**Finding the strain along [1-100] under uniaxial stress that gives Ti (P6/mmm) the wanted volume per atom**

The question here is what strain along [1-100] under uniaxial stress brings the volume per atom of Ti (P6/mmm) to 16.301 Å³, to within 0.020 Å³. Calculations with PBEsol in the unnamed plane-wave code answer it. Calculations were possible at -2.4, -1.2, 0, +1.2 and +2.4 %, and at no other settings.

At +1.2 % the result is 16.563 Å³. The value so far is too high. Since stretching a crystal usually gives it more volume, the next run goes to −1.2 %, which gives 16.380 Å³. A linear estimate gives about −2.2 %. The closest available setting is −2.4 %, with 16.290 Å³. That meets the target of 16.301 Å³ within the tolerance. The search is finished.